Which of these 11 crystals of space group R3m has a minimum direct gap of 1.3 eV, within 0.2 eV? Each candidate is calculated in turn, with sX-LDA in VASP 6.6.1. The crystal structures were relaxed beforehand with a different method, r2SCAN.

The mean atomic mass is known for all of them. It is listed below.

| candidate | mean atomic mass (u) |
|---|---|
| InN | 64.41 |
| AlN | 20.49 |
| Zn5Se4S | 67.48 |
| ZnSiO3 | 28.29 |
| VGa3O7 | 33.83 |
| AlGa2In2P5 | 55.09 |
| AlGa2In2As5 | 77.07 |
| CdO | 64.20 |
| HgS | 116.33 |
| Cd5Se4S | 91.00 |
| GaAlP2 | 39.66 |

Earlier results for crystals of space group R3m show a trend. Those with a higher mean atomic mass mostly have a smaller minimum direct gap. This guides the choice.

First candidate: AlN, giving 5.1 eV. Since the result is too high, the next candidate has a higher mean atomic mass. This is Zn5Se4S, with 67.48 u. Its result: 2.3 eV. A straight line through the last two results puts the target at a mean atomic mass of about 84.26 u. Of the candidates left, Cd5Se4S comes nearest, at 91.00 u. It gives 1.2 eV. The result is within the tolerance. The search ends with this crystal.